Target: a maximum zone-centre phonon frequency without LO shift of 554.61 cm⁻¹ for BaTiO3 (P4mm), within 2.00 cm⁻¹. Variable: strain along [100] under uniaxial stress. Method: SevenNet-l3i5 in SevenNet 0.13.0. Only the following settings are available: -2, -1, 0, +1 and +2 %.

At 0 %, the first run gives 561.16 cm⁻¹.

A second run is needed to find the direction, since the value is too high. At +2 % it gives 548.87 cm⁻¹.

By a linear estimate the target lies near +1.1 %. The nearest setting available is +1 %. Result: 554.26 cm⁻¹.

This meets the target: +1 %, with 554.26 cm⁻¹. It took three runs.